**A hunt through crystals of space group Pmm2 for a target degree of spin polarisation near the Fermi level**

We are looking for a crystal with a degree of spin polarisation near the Fermi level of 49 %, within 3 %, among 12 crystals of space group Pmm2. The degree of spin polarisation near the Fermi level of each candidate is calculated with LDA in SIESTA, one by one.

Earlier calculations already give the mean nearest-neighbour distance of each candidate, as listed below.

\begin{tabular}{lr}
\hline
candidate & mean nearest-neighbour distance (Å) \\
\hline
InCo3Au3Sn & 2.494 \\
KTiSeO & 2.212 \\
CsTiSeO & 2.272 \\
MgCrPBr & 2.412 \\
Co5Re3 & 2.467 \\
RbTiSeO & 2.244 \\
InCuSn2O6 & 2.015 \\
Ni3Pd & 2.464 \\
MnFePdPt & 2.629 \\
FeNi & 2.427 \\
InNi3Au3Sn & 2.495 \\
Co3Pd & 2.448 \\
\hline
\end{tabular}

The choice is guided by a pattern seen earlier in crystals of space group Pmm2. Those whose mean nearest-neighbour distance is larger mostly have a lower degree of spin polarisation near the Fermi level.

FeNi goes first, and its degree of spin polarisation near the Fermi level comes out at 28 %. That is too low, so the next pick has a smaller mean nearest-neighbour distance: CsTiSeO, at 2.272 Å. It gives 48 %. That settles it: this crystal is the one we were after.